Which of the crystals that contain zinc has the wanted maximum zone-centre phonon frequency without LO shift

Target: a maximum zone-centre phonon frequency without LO shift of 1010.15 cm⁻¹, within 20.00 cm⁻¹. Candidates: 10 crystals that contain zinc. Each is calculated in turn with PET-MAD-S 1.6, using UPET. The mean nearest-neighbour distance of each candidate is known from earlier calculations and listed below.

| candidate | mean nearest-neighbour distance (Å) |
|---|---|
| ZnBeS2 (P3m1) | 2.165 |
| Zn3Cd4Te6Se (Cm) | 2.664 |
| ZnRuP2 (R3m) | 2.262 |
| Zn3Hg2SeS4 (R3m) | 2.407 |
| ZnSiN2 (P3m1) | 1.776 |
| LaZn3As2P (P-6m2) | 2.426 |
| Zn2SeS (Pmn2_1) | 2.363 |
| SrZnSi3 (I4mm) | 2.646 |
| Zn2Cd4Te5Se (Pmm2) | 2.709 |
| BaZn2Si2 (Imm2) | 2.730 |

In earlier results for crystals that contain zinc, mean nearest-neighbour distances and maximum zone-centre phonon frequencies without LO shift mostly move in opposite directions. A larger mean nearest-neighbour distance thus suggests a lower maximum zone-centre phonon frequency without LO shift.

ZnRuP2 is calculated first and gives 428.09 cm⁻¹.

Too low, so next a crystal with a smaller mean nearest-neighbour distance: ZnSiN2, at 1.776 Å. It gives 1020.66 cm⁻¹.

This matches the target of 1010.15 cm⁻¹, so this crystal is the one sought. The search ends after two runs.